The question was which of 11 crystals of three elements had a Debye temperature of 329.6 K, within 20.0 K. We calculated the Debye temperature one candidate at a time, with MACE-MPA-0 in MACE 0.3.16. For each candidate, the mean atomic mass was known in advance. The table gives it.

| candidate | mean atomic mass (u) |
|---|---|
| Ta2Co9W (R3m) | 90 |
| Hf5C2N3 (C2/m) | 96 |
| Zn3PbTe4 (Pm-3m) | 114 |
| TaNbC2 (P4/nmm) | 74 |
| AlGaIr2 (P4/mmm) | 120 |
| TiTaMo2 (P2/m) | 105 |
| InMo4S8 (F-43m) | 58 |
| Sc3AlO (Pm-3m) | 36 |
| Sc3AlN4 (R-3m) | 27 |
| B6P5N (P31m) | 19 |
| Fe2NiCu (P3m1) | 58 |

We relied on a trend seen in crystals of three elements. Where the mean atomic mass was higher, the Debye temperature was mostly lower. The next candidate was picked on that basis.

We started with B6P5N. It gave 852.4 K.

The result was above the target. We chose TiTaMo2, whose mean atomic mass was higher at 105 u. It gave 333.2 K.

The crystal matched the target. We stopped here.